# Looking through crystals that contain zirconium for a set value of formation energy

We are looking for a crystal with a formation energy of −0.6714 eV/atom, give or take 0.1000 eV/atom, among 13 crystals that contain zirconium. Each candidate is calculated in turn with MACE-MPA-0, using MACE.

The mean atomic mass is available for all the candidates, as follows.

| candidate | structure | mean atomic mass (u) |
|---|---|---|
| Zr3HfSi2C2 | Pm | 67 |
| Zr2HfTiSe8 | C222 | 87 |
| Zr2TiSnTe8 | P2/m | 114 |
| SrZrHfPbO6 | F-43m | 66 |
| Zr3GeO8 | C2/m | 40 |
| ZrTaSi2 | Pm | 82 |
| ZrCdO3 | cubic perovskite | 50 |
| ZrHfCr2N4 | Pmm2 | 54 |
| ZrHf2CrN4 | Pmm2 | 70 |
| Zr2TaNbN4 | P-6m2 | 64 |
| ZrHfNb4C2N4 | C2/m | 60 |
| Zr2Mo2CN | I-4m2 | 67 |
| NaZr2InO6 | P4/mmm | 42 |

Previous results suggest that, for crystals that contain zirconium, the formation energy is mostly higher where the mean atomic mass is higher. Candidates are picked with this in mind.

The first candidate is Zr2HfTiSe8, and its formation energy comes out as −1.1096 eV/atom. Below target, hence a candidate with a higher mean atomic mass: Zr2TiSnTe8, with 114 u, giving −0.6488 eV/atom. This crystal is the one sought, and the search ends.